Searching films with (0001) faces for a given surface energy

Problem: which of the 11 films with (0001) faces has a surface energy of 1.87 J/m², to within 0.07 J/m²? The surface energy is calculated with PET-MAD-S 1.6+D3(BJ) in UPET, one candidate at a time.

The following table lists the mean nearest-neighbour distance for each candidate, taken from earlier calculations.

```json
[
  {"candidate": "MoSn2(0001)", "crystal structure": "P6_222", "film": "12.3 Å", "mean nearest-neighbour distance (Å)": 2.79},
  {"candidate": "Si3N4(0001)", "crystal structure": "P6_3/m", "film": "5.8 Å", "mean nearest-neighbour distance (Å)": 1.65},
  {"candidate": "AlGaO3(0001)", "crystal structure": "R-3", "film": "8.8 Å", "mean nearest-neighbour distance (Å)": 1.85},
  {"candidate": "LuF3(0001)", "crystal structure": "P-3c1", "film": "6.8 Å", "mean nearest-neighbour distance (Å)": 2.23},
  {"candidate": "Ge3N4(0001)", "crystal structure": "P6_3/m", "film": "7.8 Å", "mean nearest-neighbour distance (Å)": 1.79},
  {"candidate": "Rh2O3(0001)", "crystal structure": "R-3c", "film": "4.6 Å", "mean nearest-neighbour distance (Å)": 1.92},
  {"candidate": "Sc2O3(0001)", "crystal structure": "P-3m1", "film": "11.1 Å", "mean nearest-neighbour distance (Å)": 2.10},
  {"candidate": "Ga2O3(0001)", "crystal structure": "R-3c", "film": "9.0 Å", "mean nearest-neighbour distance (Å)": 1.87},
  {"candidate": "Al2O3(0001)", "crystal structure": "R-3c", "film": "17.5 Å", "mean nearest-neighbour distance (Å)": 1.82},
  {"candidate": "WSi2(0001)", "crystal structure": "P6_222", "film": "8.8 Å", "mean nearest-neighbour distance (Å)": 2.51},
  {"candidate": "In2S3(0001)", "crystal structure": "R-3c", "film": "11.6 Å", "mean nearest-neighbour distance (Å)": 2.55}
]
```

Among films with (0001) faces, a larger mean nearest-neighbour distance has mostly gone with a lower surface energy in earlier results, and we use this to choose. The calculation for Al2O3(0001), taken first, gives 2.12 J/m². The result is too high, so a crystal with a larger mean nearest-neighbour distance comes next: Rh2O3(0001), with a mean nearest-neighbour distance of 1.92 Å. It gives 1.88 J/m². We have found the crystal matching 1.87 J/m², after two runs.